Candidates from a set of 10 crystals of four elements are calculated in turn, with PBEsol+DMFT in w2dynamics 1.1.5 on the bands of Quantum ESPRESSO 7.5, until one has a maximum instantaneous d-shell moment within 0.10 μB of 4.85 μB. The structures used here are those obtained by relaxation with HSE06. DMFT describes the paramagnet at 600 K. Earlier calculations give the maximum lasting d-shell moment for every candidate. The values are as follows.

| candidate | structure | max. lasting moment of a d shell (μB) |
|---|---|---|
| Zr4PdPt3Ge4 | P-43m | 0.02 |
| Mn5HgSe2S4 | P3m1 | 4.82 |
| La2MnCdO6 | R3 | 2.97 |
| La2InFeO6 | R-3 | 4.69 |
| Sr2ScRuO6 | C2/m | 2.33 |
| Ca2ScRuO6 | C2/m | 2.35 |
| SrMnWO6 | P312 | 2.94 |
| Ti4PdPt3Ge4 | P-43m | 0.06 |
| MnCu2SiS4 | Pmn2_1 | 4.79 |
| La2MnCdO6 | R-3 | 2.97 |

For crystals of four elements, earlier results indicate that the maximum instantaneous d-shell moment is mostly larger where the maximum lasting d-shell moment is larger. This serves as a guide.

The calculation for La2MnCdO6 (R-3), the first candidate, yields 3.17 μB. Since the value is too low, the search moves to a larger maximum lasting d-shell moment. Mn5HgSe2S4, with 4.82 μB, gives 4.84 μB. The target was 4.85 μB. This crystal meets it within the tolerance, so the search stops here.